# Finding a target minimum direct gap among crystals that contain bismuth

I looked among 10 crystals that contain bismuth for a minimum direct gap of 3.362 eV, within 0.100 eV. The minimum direct gap was calculated for one candidate after another, with HSE06@PBE in GPAW 26.7.0. All calculations start from structures that I relaxed earlier with PBE+D3(BJ). The mean atomic mass of each candidate is already known and is listed below.

```json
[
  {"candidate": "BiTeCl", "structure": "P6_3mc", "mean atomic mass (u)": 124.01},
  {"candidate": "BiSeCl", "structure": "Pnma", "mean atomic mass (u)": 107.80},
  {"candidate": "KYTaBiO6", "structure": "P4mm", "mean atomic mass (u)": 61.39},
  {"candidate": "Al2BiPO8", "structure": "P222", "mean atomic mass (u)": 35.16},
  {"candidate": "AuBiF4", "structure": "Cmmm", "mean atomic mass (u)": 80.32},
  {"candidate": "BiI3", "structure": "P-3", "mean atomic mass (u)": 147.42},
  {"candidate": "AlBiO3", "structure": "cubic perovskite", "mean atomic mass (u)": 56.79},
  {"candidate": "InBiSe3", "structure": "C2/m", "mean atomic mass (u)": 112.14},
  {"candidate": "Bi4Se5S", "structure": "Pm", "mean atomic mass (u)": 126.28},
  {"candidate": "LiBiBr4", "structure": "C2/m", "mean atomic mass (u)": 89.26}
]
```

For crystals that contain bismuth, earlier results indicate that a higher mean atomic mass mostly goes with a smaller value of minimum direct gap, and I chose the candidates with this in mind.

A first run for BiSeCl gives 2.416 eV. That is too low, so I turned next to a crystal with a lower mean atomic mass: AuBiF4, whose mean atomic mass is 80.32 u. It gives 1.980 eV. The result for AuBiF4 moved away from the target, against the rule of thumb, so the mean atomic mass is not all that counts. I continue the search. Since the result is too low, the next candidate has a lower mean atomic mass. I chose Al2BiPO8 (35.16 u), which gives 3.328 eV. I therefore take this crystal as the answer to the search, after three runs in total.